### Adjusting strain along [0001] under uniaxial stress to reach a given phonon-limited electron mobility at 300 K in ZnBeTeSe (R3m)

This search finds the strain along [0001] under uniaxial stress for which ZnBeTeSe (R3m) reaches a phonon-limited electron mobility at 300 K of 810.8 cm²/(V s), with a tolerance of 2.0 cm²/(V s). Runs use PBEsol in Quantum ESPRESSO 7.5. For the mobility, the bands were fitted to HSE06 in VASP, and the electron–phonon couplings come from a GGA in Quantum ESPRESSO. Runs are possible only at 0, +1, +2 and +3 %.

Starting at 0 % gives 828.5 cm²/(V s). The first run already used a setting at the end of the range, and its value came out too high. That leaves only the settings on one side of it, so the next run uses +1 %. It gives 822.0 cm²/(V s). A straight line through the last two runs reaches the target near +2.7 %. The nearest available setting, +3 %, gives 795.9 cm²/(V s). A linear estimate from the last two runs puts the target at about +1.9 %. The run at +2 %, the closest setting, gives 809.8 cm²/(V s). The target is met within the tolerance, which ends the search.